**Selecting from films that contain barium by work function**

Target: a work function of 2.68 eV, tolerance 0.05 eV, among 13 films that contain barium. The calculations use PBE in VASP 6.6.1 and treat one candidate at a time. The mean nearest-neighbour distance of each candidate is known from earlier calculations and appears below.

```json
[
  {"candidate": "BaCo2As2(101)", "crystal structure": "I4/mmm", "film": "11.4 Å", "mean nearest-neighbour distance (Å)": 2.476},
  {"candidate": "BaCaSi4(11-20)", "crystal structure": "–", "film": "8 Å, Ba at the surface", "mean nearest-neighbour distance (Å)": 2.626},
  {"candidate": "Ba2InBi(010)", "crystal structure": "Amm2", "film": "10.6 Å", "mean nearest-neighbour distance (Å)": 3.360},
  {"candidate": "Ba2Ta2TeS5(10-10)", "crystal structure": "–", "film": "12 Å, Te at the surface", "mean nearest-neighbour distance (Å)": 2.675},
  {"candidate": "Ba2Sb(100)", "crystal structure": "I4/mmm", "film": "10.6 Å", "mean nearest-neighbour distance (Å)": 3.523},
  {"candidate": "BaCuSbF(100)", "crystal structure": "P4/nmm", "film": "4.5 Å", "mean nearest-neighbour distance (Å)": 2.567},
  {"candidate": "BaTaS3(10-10)", "crystal structure": "–", "film": "12 Å, S at the surface", "mean nearest-neighbour distance (Å)": 2.634},
  {"candidate": "BaRu2As2(101)", "crystal structure": "I4/mmm", "film": "11.9 Å", "mean nearest-neighbour distance (Å)": 2.618},
  {"candidate": "BaSb2(010)", "crystal structure": "C2/m", "film": "7.7 Å", "mean nearest-neighbour distance (Å)": 3.132},
  {"candidate": "BaSr2Si3(100)", "crystal structure": "–", "film": "8 Å, Sr at the surface", "mean nearest-neighbour distance (Å)": 2.885},
  {"candidate": "BaSrMg2(010)", "crystal structure": "–", "film": "8 Å, Ba at the surface", "mean nearest-neighbour distance (Å)": 3.290},
  {"candidate": "BaCr2As2(101)", "crystal structure": "I4/mmm", "film": "3.9 Å", "mean nearest-neighbour distance (Å)": 2.610},
  {"candidate": "BaMn2P2(101)", "crystal structure": "I4/mmm", "film": "10.9 Å", "mean nearest-neighbour distance (Å)": 2.451}
]
```

Among films that contain barium, earlier results show that a larger mean nearest-neighbour distance mostly goes with a smaller work function. This guides the choice.

The search begins with BaRu2As2(101), whose work function is 4.15 eV. The result exceeds the target. We move to a larger mean nearest-neighbour distance and pick Ba2Sb(100) (3.523 Å), which gives 2.14 eV. A linear estimate points to a mean nearest-neighbour distance of roughly 3.280 Å. The closest remaining candidate is BaSrMg2(010), with 3.290 Å. It yields 2.69 eV. This is the crystal sought. The search takes three runs in all.